We sought the pressure at which the mean nearest-neighbour distance of CdTe (zinc blende) reaches 2.765 Å, within 0.003 Å. The mean nearest-neighbour distance was calculated with LDA in SIESTA 5.4.2. Only 0, 1, 2 and 4 GPa are available as settings for the runs.

A first calculation at 0 GPa yields 2.782 Å. The current result is too high. Because pressure usually brings the atoms closer together, the search moved to 2 GPa, which gave 2.748 Å. The linear estimate is 1.0 GPa. The nearest setting we can use is 1 GPa. It gives 2.764 Å. The result is close enough to 2.765 Å, so no further runs were needed.